I looked for the biaxial strain in the (010) plane at which the density of BaV2Cu3H2O10 (C2/m) comes to 4.665 g/cm³, within 0.005 g/cm³, using PBEsol in VASP. The available settings for runs are -1, 0, +1 and +2 %, and no others.

I started at 0 %, which gives 4.740 g/cm³. The value so far is too high. Since stretching a crystal usually lowers its density, the next run was +1 %, which gave 4.705 g/cm³. A straight line through the last two runs reaches the target at about +2.1 %. The nearest available setting is +2 %, which gives 4.668 g/cm³. At +2 % the result, 4.668 g/cm³, meets the target of 4.665 g/cm³. That took three runs.